This section determines the strain along [001] under uniaxial stress at which the minimum direct gap of HfO2 (P2_1/c) reaches 4.173 eV, within 0.010 eV, using optB88-vdW calculations in CP2K 2026.2. The calculations start from structures that had already been relaxed with PBEsol. Runs can be carried out at -3, -2, -1 and 0 %, and at no other setting.

The first run, at -2 %, gives 4.246 eV. The value is above the target, but one result cannot show how the setting should change. A second run at 0 % gives 4.123 eV.

A straight line through the last two runs reaches the target at about -0.8 %. The nearest available setting is -1 %, which gives 4.168 eV. The result therefore matches the target of 4.173 eV within the tolerance, and no further runs are needed.